**Tuning the minimum direct gap of Al2TeSe (R3m) by number of layers**

Calculations with LDA+SOC in GPAW were used to determine the number of layers for which Al2TeSe (R3m) reaches a minimum direct gap of 1.327 eV, within 0.020 eV. The geometries used here come from earlier relaxations with PBE+D3(BJ). The available runs are restricted to 1, 2, 3 and 4 layers, and intermediate settings were not computed.

A first calculation at 4 layers yields 1.109 eV. With the first run at an extreme setting giving too low a value, there was only one way to go, and 3 layers was run next, giving 1.206 eV.

The change was in the right direction but too small, and the next run, at 2 layers, goes further. It gives 1.314 eV. This is within the tolerance, which ends the search after three runs.